This search asks which biaxial strain in its plane gives InS (single layer) a minimum direct gap of 2.155 eV, to within 0.008 eV. Each step is a PBE calculation in FLEUR. The atomic positions and cell shapes are relaxed beforehand with r2SCAN. Only the settings -1, -0.5, 0, +0.5 and +1 % are available for calculation.

A first calculation at 0 % yields 2.212 eV. This exceeds the target. A second setting, -1 %, tells us more: it gives 2.295 eV. Drawing a straight line through the two latest points puts the target near +0.69 %. At +0.5 %, the nearest setting we can use, the value is 2.172 eV. That step helped but fell short, and the next run goes further, to +1 %, yielding 2.131 eV. The target of 2.155 eV falls in the gap between neighbouring settings +0.5 % and +1 %, and both results miss it by more than the tolerance. The search therefore settles on the nearer one, +0.5 %, with 2.172 eV, and notes that a straight line between the two results meets the target at about +0.71 %.